The task is to find, among 12 crystals of space group R-3c that contain oxygen, the one with a minimum direct gap of 4.9 eV within 0.2 eV. Calculations with HSE06@PBE in GPAW treat the candidates one by one. The calculations use crystal structures relaxed beforehand with another method, PBE. Each candidate comes with a known mean atomic mass, given below.

| candidate | mean atomic mass (u) |
|---|---|
| GaBiO3 | 65.34 |
| LaGaO3 | 51.33 |
| YAlO3 | 32.78 |
| LiNbO3 | 29.57 |
| Mg4PdO6 | 27.24 |
| Sr3CaPtO6 | 54.00 |
| Cs6Cl4O | 86.84 |
| LuBO3 | 46.76 |
| Ca4PdO6 | 32.98 |
| Cs6Br4O | 103.01 |
| Cs6I4O | 120.10 |
| Y2O3 | 45.16 |

Earlier results for crystals of space group R-3c that contain oxygen show that those with a higher mean atomic mass mostly have a smaller minimum direct gap. This guides the choice of candidates. The first candidate is Sr3CaPtO6. Its minimum direct gap is 4.0 eV. That is too low, so the next candidate has a lower mean atomic mass: YAlO3, with a mean atomic mass of 32.78 u. It gives 7.0 eV. The last two results, joined by a straight line, point to a mean atomic mass of about 47.63 u. LuBO3 (46.76 u) lies nearest and gives 7.2 eV. With LuBO3, the result drifts away from the target, so the rule based on the mean atomic mass does not hold here. Since the value lies above the target, the search picks LaGaO3, whose mean atomic mass of 51.33 u is higher. It gives 5.0 eV. The search ends here, after four runs, with this crystal as the answer.